To establish the biaxial strain in the (010) plane that gives Mg3Al2N4 (C2/c) a band gap of 3.01 eV, within 0.01 eV, a series of PBE+D3 calculations is run in CP2K. All calculations used structures that had previously been relaxed with PBEsol. Calculations are available only at -2.25, -1.5, -0.75 and 0 %.

The first run, at -1.5 %, gives 2.97 eV. This is below the target. As a single run does not show which direction to take, a second run is made at -0.75 %. It gives 2.93 eV. On a linear estimate from the last two points, the target would be met at about -2.25 %. A run at -2.25 %, the nearest setting available, gives 3.01 eV. With this result inside the tolerance, the search is complete after three runs.